### Choosing the biaxial strain in the (001) plane that gives W4Se7S (Pm) its target density

Which biaxial strain in the (001) plane gives W4Se7S (Pm) a density of 9.42 g/cm³, within 0.02 g/cm³? Runs with PBE+D3(BJ) in VASP settle this. The available settings are -1, -0.5, 0, +0.5 and +1 %. Runs cannot be performed anywhere else.

A first calculation at +1 % yields 9.19 g/cm³. At present the value is too low. It is known that stretching a crystal usually lowers its density, so the search moves to 0 %. This gives 9.33 g/cm³. Linearly, the target would lie at about -0.64 %. The closest setting available is -0.5 %. It gives 9.41 g/cm³. This meets the target: at -0.5 % the value is 9.41 g/cm³, against 9.42 g/cm³, after three runs.